**On the biaxial strain in the (10-10) plane required for a given density of Si (P6_3/mmc)**

Calculations with WC, performed in SIESTA 5.4.2, are used to determine the biaxial strain in the (10-10) plane at which Si (P6_3/mmc) attains a density of 2.35 g/cm³, to within 0.01 g/cm³. The set of settings at which calculations were possible is limited to -3, -1.5, 0, +1.5 and +3 %.

Calculated at 0 %, the value is 2.29 g/cm³.

At this stage the result is too low. It is known that stretching a crystal usually lowers its density, and the search therefore moves to -3 %. This setting gives 2.39 g/cm³.

On a linear estimate from the last two points, the target should be reached at roughly -1.8 %. At -1.5 %, the nearest setting available, the calculation gives 2.34 g/cm³.

This value meets the target of 2.35 g/cm³ within the tolerance, so no further runs are required.

The runs described above are collected in the following table, in the order in which they were carried out.

| strain (%) | density (g/cm³) |
|---|---|
| 0 | 2.29 |
| -3 | 2.39 |
| -1.5 | 2.34 |